# The biaxial strain in the (001) plane at which KInSe2 (I-42d) reaches a target in-plane stress

This section searches for the biaxial strain in the (001) plane that brings the in-plane stress of KInSe2 (I-42d) to 0.33 GPa, within 0.06 GPa. All runs use PBE in VASP. For this question, the available settings are -2, -1, +1 and +2 %, and we cannot compute any values in between.

We begin with a run at +2 %, which gives 0.69 GPa. So far the result is too high. We know that more stretching needs more tensile stress. This points to +1 %, which yields 0.34 GPa. This lies within the tolerance of the target, so the search ends after two runs.